Search over strain along [010] under uniaxial stress for a target maximum zone-centre phonon frequency without LO shift of AlGaAsP (Pmm2)

The aim is to find the strain along [010] under uniaxial stress at which AlGaAsP (Pmm2) has a maximum zone-centre phonon frequency without LO shift of 425.2 cm⁻¹, within 0.4 cm⁻¹. Each run is a PBEsol calculation in VASP 6.6.1. The choice of setting is restricted to -2.4, -1.6, -0.8 and 0 %.

The search begins at 0 %, which gives 422.2 cm⁻¹. Too low at the extreme setting, so the next run moves inward. At -1.6 % the result is 428.1 cm⁻¹. A linear estimate from the last two runs puts the target near -0.81 %. The next run is at -0.8 %, the closest setting available, and gives 425.3 cm⁻¹. -0.8 % is the answer, with a result of 425.3 cm⁻¹.